This workflow looks for the biaxial strain in its plane that brings the film height of WS2 (single layer) to 3.06 Å, allowing a deviation of 0.01 Å, and answers the question with LDA calculations in VASP 6.6.1. No runs can be made between the listed settings, which are -1.5, 0, +1.5 and +3 %.

At -1.5 %, the starting point, the result is 3.16 Å. With the starting setting at the edge of what is available and its result above the target, the search can only proceed in one direction. It moves to +1.5 %, where the calculation returns 3.09 Å. A linear estimate based on the last two runs gives about +2.8 %, and the run at the nearest available setting, +3 %, results in 3.06 Å. Since the result falls inside the tolerance, the search is complete after three runs.

The following table gathers the runs from the preceding steps, kept in the order in which they were made.

| strain (%) | height (Å) |
|---|---|
| -1.5 | 3.16 |
| 1.5 | 3.09 |
| 3 | 3.06 |